Screening crystals that contain beryllium for formation energy

To find which of 12 crystals that contain beryllium has a formation energy of −0.7206 eV/atom within 0.0900 eV/atom, candidates are calculated singly with PBEsol in Quantum ESPRESSO 7.5. For each candidate, the mean nearest-neighbour distance is known from earlier calculations:

```
candidate           mean nearest-neighbour distance (Å)
CaBe2N2 (P-3m1)                                  1.8782
BeO (wurtzite)                                   1.6453
BeAlCo2 (Heusler)                                2.3465
Na2Be3S4 (P-6m2)                                 2.2084
MgBe3Te4 (P-43m)                                 2.4995
Na2BeSiO4 (Pc)                                   1.8069
ZnBeHg2Te4 (Pmm2)                                2.5884
Be5Co (F-43m)                                    2.1422
Zn2BeS3 (Imm2)                                   2.1711
BeTe (zinc blende)                               2.4280
ZnBeSe2 (I-42d)                                  2.2807
LaYBe3As4 (P-6m2)                                2.3490
```

For crystals that contain beryllium, earlier results link the mean nearest-neighbour distance to the formation energy: where the mean nearest-neighbour distance is larger, the formation energy is mostly higher. The choice of candidates follows this.

For BeO, the first candidate, the formation energy comes out as −2.8339 eV/atom. The target lies above this value, so LaYBe3As4, at a larger mean nearest-neighbour distance of 2.3490 Å, is calculated next: −0.5057 eV/atom. A straight line through the last two points suggests a mean nearest-neighbour distance of about 2.2840 Å, so ZnBeSe2, with 2.2807 Å, is next. It gives −0.7254 eV/atom. This is the crystal sought. The search took three runs.